**Finding the strain along [11-20] under uniaxial stress at which Sc2Hf2InN5 (R-3m) reaches a given transverse strain**

At what strain along [11-20] under uniaxial stress does the transverse strain of Sc2Hf2InN5 (R-3m) reach 0.45 %, to within 0.04 %? We answer this with calculations using MACE-MPA-0 in MACE 0.3.16. In this exercise the calculations can be carried out only at the settings -2, -1, +1 and +2 %, so the answer must be chosen from among these values.

Starting at -1 %, we find 0.22 %.

So far the value is too low. Since a crystal that is stretched in one direction usually shrinks across it, the next setting should lie on the side that corrects this, and we therefore try -2 %, which gives 0.44 %.

This falls within the tolerance, and with it the search ends after two runs in all.